**Locating the strain along [100] under uniaxial stress at which SrZn2N2 (P2/m) attains a given density**

For SrZn2N2 (P2/m), the strain along [100] under uniaxial stress is sought at which the density equals 5.55 g/cm³ to within 0.01 g/cm³. The calculations employ PET-MAD-S 1.6 and were run in UPET. It should be noted that results can be obtained only at -1.6, -0.8, 0, +0.8 and +1.6 %.

The initial run was made at +0.8 % and produced 5.50 g/cm³.

It is established that stretching a crystal usually lowers its density. Given that the value so far is too low, the next setting to examine is 0 %, and its result is 5.52 g/cm³.

The last step went in the right direction but not far enough, so the next run was made further on, at -0.8 %. It gave 5.55 g/cm³.

The search is therefore complete, having required three runs in total.